Finding the strain along [010] under uniaxial stress that gives SnPbTeS (C2/m) a chosen transverse strain

The task is to find the strain along [010] under uniaxial stress at which the transverse strain of SnPbTeS (C2/m) reaches -0.165 %, within 0.030 %. We answer this with PET-MAD-S 1.6 calculations in UPET 0.3.1. Calculations are available only at the following settings: -1, -0.5, +0.5 and +1 %.

The search begins with a run at +1 %, which gives -0.322 %. The next run uses -0.5 %. It was chosen because the value so far is too low and because a crystal that is stretched in one direction usually shrinks across it. The result is 0.165 %.

Fitting a straight line to the last two runs places the target at about +0.52 %. We take +0.5 %, the nearest available setting, which yields -0.160 %. With that, the target is reached within the tolerance and the workflow stops.